Which isotropic strain gives BP (zinc blende) the wanted volume per atom

This search finds the isotropic strain that gives BP (zinc blende) a volume per atom of 12.35 Å³, within 0.05 Å³. Each run is an r2SCAN calculation in the unnamed plane-wave code. Calculations are available only at 0, +0.5, +1, +1.5, +2, +2.5 and +3 %.

At +0.5 %, the first run yields 11.85 Å³.

The value so far is too low. Since a stretched lattice has more volume per atom, the next run uses +1 %, which gives 12.02 Å³.

A straight line through the two latest results meets the target near +1.97 %, so the next run uses +2 % and gives 12.38 Å³.

This is within the tolerance, so the search ends.